Target: an ionisation energy of 5.96 eV, within 0.08 eV, from a pool of 10 films with (110) faces. Each run covers one candidate, using r2SCAN in the unnamed plane-wave code. For each candidate, the mean nearest-neighbour distance from earlier calculations is as follows.

| candidate | crystal structure | film | mean nearest-neighbour distance (Å) |
|---|---|---|---|
| CdSn4Se5(110) | I4/m | 13.2 Å | 2.7307 |
| Cs2YAgF6(110) | Fm-3m | 10.0 Å | 2.3576 |
| Rb2Se(110) | antifluorite | 11.5 Å | 3.4054 |
| AgCl(110) | rock salt | 9.6 Å | 2.7036 |
| CdS(110) | zinc blende | 18.5 Å | 2.5144 |
| HgTe(110) | zinc blende | 14.0 Å | 2.7767 |
| Cs2SiF6(110) | Fm-3m | 12.5 Å | 2.0035 |
| NiMoO4(110) | Cmcm | 9.4 Å | 1.7863 |
| GaN(110) | zinc blende | 11.3 Å | 1.9106 |
| ZnCdO2(110) | – | 9 Å, Cd at the surface | 2.1612 |

For films with (110) faces, earlier results mostly pair a larger mean nearest-neighbour distance with a lower ionisation energy. Candidates are picked with this in mind. The first candidate is HgTe(110), with an ionisation energy of 5.07 eV. The value lies below the target. Next is Cs2YAgF6(110), whose mean nearest-neighbour distance of 2.3576 Å is smaller, and it gives 6.01 eV. That matches the target of 5.96 eV, and the search among crystals stops here.